# Matching a target mean nearest-neighbour distance within crystals of space group R-3m that contain tin

Among 8 crystals of space group R-3m that contain tin we look for a crystal whose mean nearest-neighbour distance is 2.60 Å to within 0.04 Å. Each candidate is calculated separately with PBE, using VASP 6.6.1.

The mean atomic mass of each candidate is known beforehand. The values are:

| candidate | mean atomic mass (u) |
|---|---|
| Mg3Sn2S2 | 53.5 |
| TiSnN2 | 48.6 |
| Si3Sn2 | 64.3 |
| Ba4TlCdSn2 | 137.9 |
| PbSnS2 | 97.5 |
| SnPb | 163.0 |
| Co3Pd3Sn2 | 91.7 |
| Ni4CuAuSn2 | 91.6 |

Earlier results for crystals of space group R-3m that contain tin show that those with a higher mean atomic mass mostly have a larger mean nearest-neighbour distance. This guides the choice of candidates.

We start with Si3Sn2, which gives 2.53 Å. This is too low, so a crystal with a higher mean atomic mass is taken next: Ni4CuAuSn2, with 91.6 u. It gives 2.58 Å. With a result this close to 2.60 Å, this crystal is the one looked for, and the search is complete.